For 10 crystals that contain indium, the aim is to find one with a band gap of 0.169 eV (tolerance 0.030 eV). The band gap was obtained one candidate at a time, using SCAN in VASP. All structures were relaxed with PBE before these calculations were carried out.

The following table lists the mean atomic mass of the candidates, which is known beforehand.

| candidate | structure | mean atomic mass (u) |
|---|---|---|
| InNi2 | P6_3/mmc | 77.4 |
| AlInAs2 | P-4m2 | 72.9 |
| InAg | P4mm | 111.3 |
| AlInO3 | R32 | 38.0 |
| Ga2In3As4P | Imm2 | 81.5 |
| Sc2GaIn3N6 | P4mm | 49.0 |
| InSbTe2O2 | Cmmm | 87.3 |
| In2BSbP2 | I4mm | 70.7 |
| GaIn3As2P2 | Cm | 78.2 |
| Ga3In5N8 | P-4 | 56.0 |

The choice was guided by a trend seen in earlier results for crystals that contain indium: a higher mean atomic mass mostly comes with a smaller band gap.

Starting with AlInAs2, a value of 0.735 eV is found.

To bring the result down, Ga2In3As4P was tried, having a higher mean atomic mass of 81.5 u. It gives 0.000 eV.

The linear estimate based on the last two points gives a mean atomic mass of about 79.5 u. Among the candidates not yet calculated, GaIn3As2P2 is closest at 78.2 u. It gives 0.180 eV.

With the target of 0.169 eV matched within tolerance, the search ends at this crystal after three runs.